Which of 10 films with (101) faces has a net spin moment per atom of 1.770 μB, within 0.030 μB? We calculated the net spin moment per atom with PBE in Quantum ESPRESSO, one candidate at a time. For each candidate, the density of states near the Fermi level is already available from earlier calculations and is given in the table below.

```
candidate,crystal structure,film,DOS within 0.2 eV of the Fermi level (states/eV per atom)
Cu3SO2(101),–,"8 Å, S at the surface",0.447
SrFe2As2(101),I4/mmm,7.5 Å,0.825
CaFe2SbP(101),–,"7 Å, Sb at the surface",0.780
Cu3SeO2(101),–,"8 Å, Se at the surface",0.461
SrFe2BiAs(101),–,"8 Å, Bi at the surface",0.855
FeNi(101),P4/mmm,4.1 Å,1.186
LaCo2As2(101),I4/mmm,11.4 Å,0.671
VMo2N3(101),–,"8 Å, V at the surface",0.438
CaFe2AsP(101),–,"7 Å, As at the surface",0.829
BaCo2As2(101),I4/mmm,3.8 Å,0.789
```

For films with (101) faces, earlier results indicate that the net spin moment per atom is mostly larger where the density of states near the Fermi level is higher. The search made use of this relation.

The calculation for SrFe2As2(101), taken first, gives 0.708 μB. Since the result is too low, SrFe2BiAs(101), whose density of states near the Fermi level is higher at 0.855 states/eV per atom, was calculated next, giving 0.883 μB. With the value below the target, the search moved to FeNi(101), a crystal with a higher density of states near the Fermi level (1.186 states/eV per atom), which gives 1.750 μB. This crystal thus satisfies the target of 1.770 μB within the tolerance and is the one sought.